TiN (WC type): the share of Ti replaced by Hf that gives a chosen density

At which share of Ti replaced by Hf does the density of TiN (WC type) reach 11.063 g/cm³, within 0.400 g/cm³? Calculations with PBEsol in Quantum ESPRESSO answer this. Calculations can be done at 0, 33.3, 66.7 and 100 % and at no other setting.

Starting at 0 %, the result is 5.382 g/cm³.

A value that is too low at the outermost setting leaves a single direction open. The search therefore continues with 66.7 % and obtains 11.200 g/cm³. With this value the target of 11.063 g/cm³ is met, and no further run is needed.